### Tuning the volume per atom of NbGa3 (I4/mmm) through the pressure

At which pressure does the volume per atom of NbGa3 (I4/mmm) come to 14.988 Å³, within 0.070 Å³? This question is answered here with PBE calculations in VASP 6.6.1. Only the settings 0, 5, 10 and 15 GPa were available for the runs.

At 0 GPa, the first calculation gives 16.085 Å³. It is known that pressure lowers the volume per atom. As the current value was too high, this pointed towards 5 GPa, and that run returned 15.495 Å³. Drawing a straight line through the last two results, the target would be reached at about 9.3 GPa. The closest setting available is 10 GPa, and it gives 15.006 Å³. That is within the tolerance, so this run concluded the search.